**Setting the volume per atom of VTe2 (P6_3mc) by means of pressure**

The target is a volume per atom of 24.8 Å³ for VTe2 (P6_3mc), with a tolerance of 0.1 Å³. The setting varied is the pressure. Each run uses rev-vdW-DF2 in VASP. Calculations are available only at 0, 0.5, 1 and 2 GPa.

Run 1 is at 1 GPa and gives 24.4 Å³.
A result that is too low calls for a change of setting. The change is chosen because pressure lowers the volume per atom. 0 GPa is taken next. It yields 25.2 Å³.
A linear estimate gives about 0.50 GPa. The run is made at 0.5 GPa, as close as the settings allow. The result is 24.8 Å³.
The result matches the target of 24.8 Å³ within the tolerance. No further run is needed.

All runs are collected in the following table. They appear in the order in which they were carried out.

```
pressure (GPa)	volume per atom (Å³)
1	24.4
0	25.2
0.5	24.8
```